### A target minimum direct gap among films that contain nitrogen

We're looking through 13 films that contain nitrogen for a minimum direct gap of 0.7 eV, with a tolerance of 0.1 eV. The minimum direct gap of each candidate is calculated with PBEsol in Quantum ESPRESSO as we go.

So we start from what earlier calculations give for the mean nearest-neighbour distance of each candidate:

\begin{tabular}{lrrr}
\hline
candidate & crystal structure & film & mean nearest-neighbour distance (Å) \\
\hline
Ti2N2O(010) & Cc & 10.2 Å & 1.872 \\
Sr2CN2Cl2(100) & C2/m & 4.8 Å & 2.004 \\
Si2N2O(110) & Cmc2\_1 & 4.7 Å & 1.637 \\
Sc3AlN4(11-20) & R-3m & 6.2 Å & 2.000 \\
ScInN2(11-20) & P3m1 & 5.3 Å & 2.046 \\
MgSnN2(11-20) & R3m & 6.8 Å & 2.011 \\
GaIn2N3(11-20) & P3m1 & 6.8 Å & 1.991 \\
BN(10-10) & wurtzite & 11.0 Å & 1.510 \\
Sc4InN5(010) & Immm & 6.8 Å & 2.200 \\
Al4N3F3(100) & C2 & 16.2 Å & 1.861 \\
Ga2In2AsPN2(11-20) & – & 7 Å, P at the surface & 2.147 \\
Ca2BrN(11-20) & R-3m & 7.3 Å & 2.431 \\
Al2GaP2N(11-20) & P3m1 & 5.5 Å & 2.101 \\
\hline
\end{tabular}

Going by earlier results for films that contain nitrogen, those whose mean nearest-neighbour distance is larger mostly have a minimum direct gap that is smaller. That steers the next pick.

Starting with Sc3AlN4(11-20), we get a minimum direct gap of 1.4 eV.

The result exceeds the target, and the search turns to a larger mean nearest-neighbour distance. The choice is Ga2In2AsPN2(11-20), at 2.147 Å, which yields 0.5 eV.

From a straight line through the last two results, we'd want a mean nearest-neighbour distance around 2.114 Å. That points to Al2GaP2N(11-20) (2.101 Å), with a result of 0.7 eV.

This is the crystal that meets 0.7 eV, and we stop.